The aim is to find the biaxial strain in its plane that gives Re2WSe3S3 (single layer) a mean nearest-neighbour distance of 2.4475 Å, within 0.0009 Å. This is worked out with a series of calculations using PBE in CP2K. The choice is limited to the settings that can actually be calculated, namely -2, -1, 0, +1 and +2 %.

The first run, at 0 %, gives 2.4376 Å. The value so far is too low. Since stretching a crystal usually moves its atoms apart, the next setting to try is +1 %, which gives 2.4424 Å. A straight line through the last two runs reaches the target at about +2.1 %. The nearest available setting is +2 %, which gives 2.4473 Å. This is close enough to the target of 2.4475 Å, and the search stops.